Which of 11 crystals of space group Amm2 that contain sulfur had a shear modulus of 15.5 GPa, to within 3.0 GPa, was determined by calculating one candidate at a time with PET-MAD-S 1.6 in UPET. Earlier calculations had already given the mean nearest-neighbour distance of every candidate. These values were as follows.

| candidate | mean nearest-neighbour distance (Å) |
|---|---|
| WMoS3O | 2.20 |
| CdCu2SnSe2S2 | 2.39 |
| WMoSO3 | 2.04 |
| CdCu3SeS3 | 2.30 |
| Zn4TeSeS2 | 2.40 |
| ZrZn2Cu4GeS8 | 2.30 |
| Zn3CdSeS3 | 2.39 |
| MgCd2HgS4 | 2.50 |
| KNa2S3 | 2.54 |
| GaCuTeS | 2.38 |
| Be3CdSeS3 | 2.21 |

The choice of candidates followed earlier results for crystals of space group Amm2 that contain sulfur, in which a larger mean nearest-neighbour distance mostly came with a lower shear modulus.

1. First, WMoS3O was calculated, giving 78.5 GPa.
2. This was too high, so a crystal with a larger mean nearest-neighbour distance came next: KNa2S3, with 2.54 Å. It gave 10.8 GPa.
3. A straight line through the last two results put the target at a mean nearest-neighbour distance of about 2.52 Å. Of the remaining candidates, MgCd2HgS4 (2.50 Å) came nearest and gave 15.5 GPa.

This crystal met the tolerance, and the search stopped after three runs.